The task is to find the pressure at which Sn3PbS4 (R-3m) has a volume per atom of 23.64 Å³, give or take 0.10 Å³. We use PBE in VASP 6.6.1 and try one setting after another. Only 0, 1.5, 3, 4.5 and 6 GPa are available as settings for the runs, and any answer must be chosen from among them.

Our first calculation, at 0 GPa, yields 25.50 Å³.

With a value that is too high, we can use what physics tells us to pick the next setting. In this case pressure lowers the volume per atom, which points toward 3 GPa, and that setting gives 24.24 Å³.

A straight line through the last two runs reaches the target at about 4.4 GPa. The nearest setting available is 4.5 GPa, and it gives 23.71 Å³.

The result lies within the tolerance, which means the search is finished. Reaching 23.64 Å³ took three runs.

The following table sums up each run discussed so far, starting with the earliest.

| pressure (GPa) | volume per atom (Å³) |
|---|---|
| 0 | 25.50 |
| 3 | 24.24 |
| 4.5 | 23.71 |